Calculations with r2SCAN in VASP search 8 crystals of four elements for an effective hole mass of 1.393 mₑ, within 0.050 mₑ, one candidate at a time. We take the geometries from an earlier relaxation with PBE.

Earlier calculations supply the minimum direct gap for all candidates, and the table below lists them.

| candidate | minimum direct gap (eV) |
|---|---|
| SrLuGaO4 (I4mm) | 4.451 |
| Ba2SrTi3O9 (P3m1) | 2.972 |
| SrHfAl2O6 (Imm2) | 4.521 |
| Li6S2ICl (P4/mmm) | 4.245 |
| Mg2Cd3SeS4 (R3m) | 1.449 |
| Sn2Pb3SeS4 (Cm) | 0.300 |
| Cs2BiAsO4 (C2) | 2.697 |
| Al3In3AsP5 (Pmm2) | 1.713 |

The search draws on a trend among crystals of four elements: in earlier results, those with a larger minimum direct gap mostly show a larger effective hole mass.

The first candidate is Al3In3AsP5, and its effective hole mass is 0.298 mₑ. The result falls short of the target. We turn to a crystal with a larger minimum direct gap, Ba2SrTi3O9 with 2.972 eV, and obtain 1.415 mₑ. The search therefore ends with this crystal, after two runs.